Finding the pressure at which AlFe3 (Fm-3m) reaches a target maximum atomic spin moment

Calculations with WC in GPAW are used to determine the pressure at which the maximum atomic spin moment of AlFe3 (Fm-3m) equals 2.29 μB, within a tolerance of 0.01 μB. Only the settings 0, 2.5, 5 and 10 GPa can be used in the calculations.

The first run, at 0 GPa, gives 2.31 μB.

An initial value above the target, obtained at the limit of the range, left settings on only one side to try. Next was 2.5 GPa: 2.29 μB. Since this is within the tolerance, the search is complete.